Finding among crystals that contain fluorine a crystal with a given minimum direct gap

The target is a minimum direct gap of 8.5 eV, within 0.2 eV, and the candidates are 10 crystals that contain fluorine. Calculations with PBEsol in VASP are run for one candidate after another.

For all candidates, the mean atomic mass is available before the search begins. The values are as follows.

```
candidate  structure  mean atomic mass (u)
LiCd5O3F5        R3m                 50.86
K2ZnF4        I4/mmm                 31.37
BiOF          P4/nmm                 81.33
CaZrF6         Fm-3m                 30.66
AgSbF4          Cmmm                 50.94
LiF        CsCl type                 12.97
SrCa2F6       I4/mmm                 31.31
Ca4ClF7           Pm                 27.40
NaMoO3F       P2_1/m                 30.99
CsPbF3           R3c                 79.42
```

The choice of candidates is guided by earlier results for crystals that contain fluorine: there, a higher mean atomic mass mostly comes with a smaller minimum direct gap.

For the first candidate, AgSbF4, the calculation gives 1.6 eV. Because the value is too low, the search turns to LiF, which has a lower mean atomic mass (12.97 u). The calculation gives 8.5 eV. With this result inside the tolerance, the crystal is identified, and the workflow stops after two runs.